### A search through crystals of four elements for a given estimated Vickers hardness

The task is to find a crystal among 12 crystals of four elements whose estimated Vickers hardness is 5.4 GPa. A deviation of 0.1 GPa is allowed. We calculate one candidate after another with PET-MAD-S 1.6+D3(BJ) in UPET 0.3.1. The table below lists the bulk modulus of each candidate from earlier calculations.

<table>
<tr><th>candidate</th><th>structure</th><th>bulk modulus (GPa)</th></tr>
<tr><td>AlGa2In3P6</td><td>Cm</td><td>73</td></tr>
<tr><td>Al3In3As2P4</td><td>Cm</td><td>70</td></tr>
<tr><td>In3SbAsP</td><td>P3m1</td><td>55</td></tr>
<tr><td>GaIn2As2P</td><td>P-4m2</td><td>63</td></tr>
<tr><td>Al4SbAs2P</td><td>Cm</td><td>67</td></tr>
<tr><td>Al2GaB3P6</td><td>Cm</td><td>103</td></tr>
<tr><td>Al3GaAs3P</td><td>R3m</td><td>72</td></tr>
<tr><td>GaIn2As2N</td><td>I-4m2</td><td>80</td></tr>
<tr><td>Ga3In2SbAs4</td><td>I-4m2</td><td>59</td></tr>
<tr><td>Ga3SbAsP</td><td>Imm2</td><td>65</td></tr>
<tr><td>Al3GaSbAs3</td><td>R3m</td><td>64</td></tr>
<tr><td>AlGa2InSb4</td><td>P3m1</td><td>49</td></tr>
</table>

Among crystals of four elements, a higher bulk modulus mostly goes with a higher estimated Vickers hardness. This is known from earlier results. It guides the choice of candidates. The first candidate is Al3GaAs3P. Its estimated Vickers hardness comes out as 6.3 GPa. The last result is too high. We therefore try Ga3SbAsP, whose bulk modulus of 65 GPa is lower. This gives 6.1 GPa. This is too high. So we pick a crystal with a lower bulk modulus: Ga3In2SbAs4, with 59 GPa. It gives 4.6 GPa. The last two results give a linear estimate. The target should lie at a bulk modulus of about 62 GPa. Among those left, GaIn2As2P is closest at 63 GPa. It yields 4.9 GPa. We are below the target. Next is Al3GaSbAs3, with a higher bulk modulus of 64 GPa. Its result is 5.4 GPa. The result is close enough to the target. This crystal is the answer.